## Looking through crystals of space group R3m for a crystal of the right band gap

Out of 11 crystals of space group R3m, which one has a band gap of 1.110 eV, to within 0.050 eV? I calculated the candidates one by one with SCAN in VASP. The atomic positions and cell shapes were taken from a prior PBEsol relaxation.

As a guide, the mean atomic mass of all candidates is listed here.

| candidate | mean atomic mass (u) |
|---|---|
| Cd2PCl | 72.8 |
| AlIn3As3P | 78.4 |
| NbGe2Sb | 90.0 |
| VGe2Sb | 79.5 |
| MgZn4Te2Se3 | 77.8 |
| ZnGaTlO4 | 57.6 |
| Cr2Pt2SnSb | 122.4 |
| TaGe2Sb | 112.0 |
| TiSiC2 | 25.0 |
| Y2ScInN4 | 49.2 |
| GaInCdO4 | 51.6 |

For crystals of space group R3m, earlier results show that those with a higher mean atomic mass mostly have a smaller band gap. That helps decide which candidate to try next. Starting with Y2ScInN4, the calculated band gap is 1.243 eV. The value is above the target. A crystal with a higher mean atomic mass is needed, so I took ZnGaTlO4 (mean atomic mass of 57.6 u), and it gives 0.724 eV. Drawing a straight line through the last two points, the target corresponds to a mean atomic mass near 51.4 u. The nearest remaining crystal is GaInCdO4 (51.6 u), which gives 1.096 eV. That is within tolerance, so this crystal is the answer to the search.